**Dependence of the lattice parameter a of HfWSiC (R3m) on pressure**

For HfWSiC (R3m), the pressure yielding a lattice parameter a of 3.166 Å to within 0.005 Å is sought. PBEsol calculations with VASP are used for this purpose. Calculations were restricted to 0, 5, 10 and 20 GPa.

An initial run at 0 GPa yields 3.193 Å. Because pressure usually shortens the lattice parameters and the current value was too high, 5 GPa was chosen for the next run, giving 3.167 Å. The tolerance is therefore satisfied, and the search was completed after two runs.